Which of these 8 elemental crystals has an elastic constant C11 of 640 GPa, within 10 GPa? To find out, I calculate the elastic constant C11 for one candidate at a time with CHGNet 0.3.0 in the chgnet package. From earlier calculations, the mean nearest-neighbour distance of each candidate is already known. Here they are:

| candidate | mean nearest-neighbour distance (Å) |
|---|---|
| In (bcc) | 3.32 |
| La (fcc) | 3.76 |
| C (P6_3/mmc) | 1.54 |
| Fe (bcc) | 2.47 |
| Ru (hcp) | 2.67 |
| Ti (fcc) | 2.91 |
| Se (Pm-3m) | 2.79 |
| Mn (bcc) | 2.42 |

What helps here is that, for elemental crystals, earlier results show a larger mean nearest-neighbour distance mostly going with a lower elastic constant C11. I picked candidates on that basis. First came La. Its elastic constant C11 came out at 18 GPa. The value is too low, so the next choice was C, whose mean nearest-neighbour distance is smaller at 1.54 Å. It came out at 640 GPa. That matches the target of 640 GPa within the tolerance, so this is the crystal I was looking for. It took two runs to find it.